Which strain along [11-20] under uniaxial stress yields a volume per atom of 10.439 Å³ (within 0.010 Å³) for SiC (P6_3mc)? We answer with MACE-MPA-0+D3(BJ) calculations in MACE. Only -1.5, -0.75, 0, +0.75 and +1.5 % are available as settings for the runs.

At 0 %, the first calculation yields 10.345 Å³. We know that stretching a crystal usually gives it more volume. With the current value too low, this points to +1.5 %, which yields 10.439 Å³. We accept this result, since it falls within the tolerance around the target 10.439 Å³. The search ends after two runs.